## Selecting from crystals of space group Cm that contain platinum by Debye temperature

Among 14 crystals of space group Cm that contain platinum, we look for a Debye temperature of 193.3 K, give or take 5.0 K. The candidates are calculated one after another using PET-OMat-S in UPET 0.3.1. Earlier calculations give the mean nearest-neighbour distance of each candidate, listed below.

```
candidate      mean nearest-neighbour distance (Å)
SrCa5Li3Pt3                                 2.7845
Al6Pt6W                                     2.5445
NiPt6IrSi8                                  2.4002
Ni2PdPt2                                    2.6351
NiPdPt2Ir4Si8                               2.4017
Ni7PtSi8                                    2.3020
MnCoPt2B2                                   2.0884
FeCoNi4Pt3                                  2.5560
NiPd2Pt2                                    2.7125
Li2Pd7Pt7                                   2.7527
Cu4AgPt                                     2.5723
CoPt6IrSi8                                  2.3929
CrPdPt3                                     2.7411
CoNiPt6Si8                                  2.3669
```

For crystals of space group Cm that contain platinum, earlier results suggest a simple guide: a larger mean nearest-neighbour distance usually comes with a lower Debye temperature.

First up is MnCoPt2B2. Its Debye temperature is 274.8 K. Since the result is above the target, we pick a crystal with a larger mean nearest-neighbour distance, namely CoNiPt6Si8 (2.3669 Å). It gives 344.9 K. This time the rule of thumb fails: CoNiPt6Si8 takes us further from the target, which shows that the mean nearest-neighbour distance alone does not decide the outcome. We continue. With the result above the target, the next choice is SrCa5Li3Pt3, which has a larger mean nearest-neighbour distance of 2.7845 Å. Its result is 190.6 K. That lies close enough to 193.3 K, so this is the crystal the search was meant to find.